Exercise: which of 16 crystals of space group P3m1 has a density of 4.32 g/cm³, within 0.40 g/cm³? The density is calculated with PET-OMAD-S in UPET 0.3.1, one candidate at a time. The mean atomic mass of each candidate is already known. It is listed below.

<table>
<tr><th>candidate</th><th>mean atomic mass (u)</th></tr>
<tr><td>Zn4TeSe2S</td><td>72.4</td></tr>
<tr><td>GaInAsN</td><td>68.4</td></tr>
<tr><td>Mg3Pb3SeS5</td><td>77.8</td></tr>
<tr><td>MgCd2O3</td><td>49.5</td></tr>
<tr><td>GaBPN</td><td>31.4</td></tr>
<tr><td>Mg3SeS2</td><td>36.0</td></tr>
<tr><td>B4PN3</td><td>14.5</td></tr>
<tr><td>Al6Sb4AsN</td><td>61.5</td></tr>
<tr><td>InAu2Pd</td><td>153.8</td></tr>
<tr><td>ZnHgO2</td><td>74.5</td></tr>
<tr><td>Cu2AgIr</td><td>106.8</td></tr>
<tr><td>Ta2WMoN4</td><td>87.2</td></tr>
<tr><td>AlMoN2</td><td>37.7</td></tr>
<tr><td>ScGaInN3</td><td>45.3</td></tr>
<tr><td>InAuPdSb</td><td>135.0</td></tr>
<tr><td>SiGe3Sn2</td><td>80.6</td></tr>
</table>

Among crystals of space group P3m1, a higher mean atomic mass mostly goes with a higher density. This is known from earlier results, and it guides our choice. We start with ZnHgO2. The result is 8.76 g/cm³. Too high. We move to a lower mean atomic mass and choose GaBPN (31.4 u). This gives 4.46 g/cm³. This crystal meets the target of 4.32 g/cm³. We stop after two runs.